We look for the biaxial strain in the (0001) plane at which the mean nearest-neighbour distance of CdZnS2 (P3m1) reaches 2.429 Å within 0.002 Å, and answer this with PBE calculations in ABINIT. The available settings are -2.4, -1.2, 0, +1.2 and +2.4 %, and no others.

A first calculation at −2.4 % gives 2.392 Å. The value so far is too low. Since stretching a crystal usually moves its atoms apart, the next run moves to 0 %, which gives 2.410 Å.

A straight line through the two latest results crosses the target near +2.5 %. We therefore calculate at +2.4 %, the nearest setting, and get 2.428 Å. This lies within the tolerance of the target, so the search ends.